**Which of the point defects in crystals that contain aluminium meets the maximum gap near the Fermi level requirement**

Out of 13 point defects in crystals that contain aluminium, one with a maximum gap near the Fermi level of 0.954 eV is wanted, within 0.100 eV. The maximum gap near the Fermi level of each candidate is calculated separately, with PBEsol in the unnamed code. Previous calculations provide the distance to the site's neighbours for all candidates, summarised here.

| candidate | crystal structure | defect | mean distance to neighbours (Å) |
|---|---|---|---|
| AlInO3 | P6_3/mmc | Ga-doped, cell of 40 atoms | 1.94 |
| Ti2AlPt2P | R3m | Au-doped, cell of 24 atoms | 2.61 |
| Al2Ga4P5N | C2 | Pb-doped, cell of 36 atoms | 2.43 |
| Sc3AlInN5 | Cm | O-doped, cell of 30 atoms | 2.27 |
| TiAl2O5 | Cmcm | Zn-doped, cell of 48 atoms | 2.03 |
| YAl3B4O12 | R32 | Ga-doped, cell of 40 atoms | 1.77 |
| Al4In3As7 | R3m | Si-doped, cell of 42 atoms | 2.45 |
| YAl4N5 | C2/m | Hf-doped, cell of 60 atoms | 2.17 |
| GaAlSb2 | P3m1 | Mg-doped, cell of 48 atoms | 2.73 |
| AlGaP2Se8 | C2 | 12.5% Cl | 2.74 |
| ScAlGa2O6 | R3 | Ge-doped, cell of 40 atoms | 2.01 |
| Cs2AlAgCl6 | Fm-3m | Sn-doped, cell of 40 atoms | 2.61 |
| AlGa3O6 | R3 | Sn-doped, cell of 40 atoms | 2.13 |

Earlier results for point defects in crystals that contain aluminium show that those with a larger distance to the site's neighbours mostly have a smaller maximum gap near the Fermi level. This guides the choice of candidates.

1. First, Sn-doped Cs2AlAgCl6 is calculated, giving 1.930 eV.
2. That is too high. A candidate with a larger distance to the site's neighbours is needed, so AlGaP2Se8 with 12.5% Cl (2.74 Å) comes next and gives 0.900 eV.

AlGaP2Se8 with 12.5% Cl meets the target with 0.900 eV, after two runs.